For ZnSe (P6_3mc), the question is which strain along [11-20] under uniaxial stress gives a minimum direct gap of 1.22 eV, with a tolerance of 0.01 eV. The runs use PBEsol in the unnamed code. Calculations are available only at -2.4, -1.6, -0.8 and 0 %.

The first run, at 0 %, gives 1.25 eV. At the first setting, which lies at the edge of the range, the value was too high. The search continues on the only side left, with -0.8 %, and the result is 1.22 eV. Since the value is now within the tolerance, no further runs are needed. The search took two runs in all.